Among 10 films with (111) faces, the aim is an ionisation energy of 4.794 eV within 0.100 eV. Candidates are calculated one after another with PBEsol in GPAW. The crystal structures were relaxed with PBE before these calculations. Listed below is the band gap for each candidate, as found in earlier calculations.

```
candidate,crystal structure,film,band gap (eV)
Rb2SnBr6(111),Fm-3m,6.4 Å,1.667
Ca2BrF3(111),–,"13 Å, Br at the surface",4.161
Si(111),diamond,"6.3 Å, H-capped",1.429
Rb2TiCl6(111),Fm-3m,17.7 Å,2.184
CaF2(111),–,"13 Å, F at the surface",6.639
BaF2(111),fluorite,18.0 Å,6.149
TeS3(111),Im-3m,9.6 Å,0.164
CdF2(111),fluorite,19.0 Å,2.846
Cs2PbCl6(111),Fm-3m,12.5 Å,1.525
Cu2O(111),Pn-3m,10.0 Å,0.509
```

Since earlier results for films with (111) faces show a higher ionisation energy mostly where the band gap is larger, the candidates are chosen with this in mind. Starting with CaF2(111), the calculation gives 8.072 eV. This is too high, so a crystal with a smaller band gap comes next: Si(111), whose band gap is 1.429 eV. It gives 4.801 eV. This is the crystal that was looked for, and the search ends here.